The biaxial strain in the (11-20) plane that gives GeSn (R-3m) a chosen density

The aim is to find the biaxial strain in the (11-20) plane at which the density of GeSn (R-3m) reaches 5.605 g/cm³, within 0.010 g/cm³. Calculations with GFN1-xTB in tblite answer this. Calculations could be carried out at -4.5, -3, -1.5 and 0 % and at no other settings.

The starting point is 0 %. It gives 5.546 g/cm³. The value obtained so far is too low. Since stretching a crystal usually lowers its density, the search moves to -1.5 %. This run gives 5.606 g/cm³. The tolerance is met, and the search stops after two runs. By interpolation, the setting for exactly 5.605 g/cm³ is about -1.48 %.